This memo sets out a search for the share of Ge replaced by Si giving BaAlGeH (P3m1) a transverse speed of sound of 2.72 km/s within 0.02 km/s, using PET-OMAD-S calculations in UPET 0.3.1. For this study, calculations are possible at 0, 33.3, 66.7 and 100 % and at no other setting.

The first run, at 66.7 %, gives 2.94 km/s. Too high, and the direction is not yet known, so a second point was taken at 33.3 %, giving 2.83 km/s. Still short of the target, though moving towards it. At 0 %, further on, the result is 2.73 km/s. That lies within tolerance, and no further runs are needed.